Finding the pressure that gives MgGe2PbN4 (Cm) a desired change in volume per atom

Suppose we need the change in volume per atom of MgGe2PbN4 (Cm) to be -2.61 %, within 0.30 %. Calculations with PBE in VASP tell us which pressure achieves this. Calculations are available only at the following settings: 2.5, 5, 7.5 and 10 GPa.

We begin at 10 GPa and obtain -9.00 %.
The opening run was placed at the edge of the range of settings. Its result fell short of the target, which leaves only the settings on one side to explore. Moving to 5 GPa gives -5.02 %.
The last two runs, joined by a straight line, suggest about 2.0 GPa. We therefore try 2.5 GPa, the nearest available setting, which gives -2.67 %.
The result lies within the tolerance of the target value, so no further runs are needed.